The question here is which of 14 crystals that contain indium has a mean nearest-neighbour distance of 2.13 Å, to within 0.05 Å. I calculated the mean nearest-neighbour distance of the candidates one after another with PET-MAD-S 1.6, using UPET. The mean atomic mass of each candidate is already known and is listed in the table below.

\begin{tabular}{lrr}
\hline
candidate & structure & mean atomic mass (u) \\
\hline
LiIn2Cu & F-43m & 75.03 \\
AlGa2InAs4 & P-42m & 72.62 \\
InSb2 & P6/mmm & 119.45 \\
TaInO4 & P2/c & 59.96 \\
YAlIn2N4 & Cm & 50.19 \\
AlInAsN & R3m & 57.68 \\
InTl & P4/mmm & 159.60 \\
Sc2AlGaIn2N6 & Pm & 41.69 \\
GaInP2 & R3m & 61.62 \\
InAg3 & Cu3Au type & 109.61 \\
InPd5Sn & R3m & 109.38 \\
AlGaIn2N4 & I-42m & 47.80 \\
Ga2InN3 & Cm & 49.38 \\
AlGaInSb2P & C222\_1 & 81.00 \\
\hline
\end{tabular}

The choice of candidates was guided by earlier results for crystals that contain indium, in which a higher mean atomic mass was mostly accompanied by a larger mean nearest-neighbour distance.

1. I started the search with GaInP2, whose mean nearest-neighbour distance came out as 2.41 Å.
2. With the result too high, I selected Sc2AlGaIn2N6, which has a lower mean atomic mass of 41.69 u. It yielded 2.16 Å.

The crystal thus meets the criterion, and the search was complete after two runs.